This search runs through 11 crystals of space group R-3m that contain sulfur, one calculation at a time, until one has a density of 7.6 g/cm³, within 0.2 g/cm³. All calculations use MACE-MPA-0 in MACE. The mean atomic mass needs no new calculation, since it is known for every candidate. Here it is.

```json
[
  {"candidate": "RbLaS2", "mean atomic mass (u)": 72.1},
  {"candidate": "BeAu4S6", "mean atomic mass (u)": 89.9},
  {"candidate": "Pb5TeSe2S2", "mean atomic mass (u)": 138.6},
  {"candidate": "Sc2AsS", "mean atomic mass (u)": 49.2},
  {"candidate": "Ge7Se5S2", "mean atomic mass (u)": 69.1},
  {"candidate": "Zn4SnS5", "mean atomic mass (u)": 54.1},
  {"candidate": "ZrHfS4", "mean atomic mass (u)": 66.3},
  {"candidate": "Sr2TeS", "mean atomic mass (u)": 83.7},
  {"candidate": "GeBi2Te2S2", "mean atomic mass (u)": 115.7},
  {"candidate": "Pb4Se3S", "mean atomic mass (u)": 137.2},
  {"candidate": "AlCuS2", "mean atomic mass (u)": 38.7}
]
```

For crystals of space group R-3m that contain sulfur, earlier results suggest a useful rule: where the mean atomic mass is higher, the density is mostly higher too. This helps decide which candidate to try.

For GeBi2Te2S2, tried first, the density is 6.9 g/cm³. To bring the value up toward the target, we take Pb4Se3S, with a higher mean atomic mass of 137.2 u. Its result is 7.7 g/cm³. That result lies within the tolerance, which makes this crystal the one being sought. The search ends after two runs.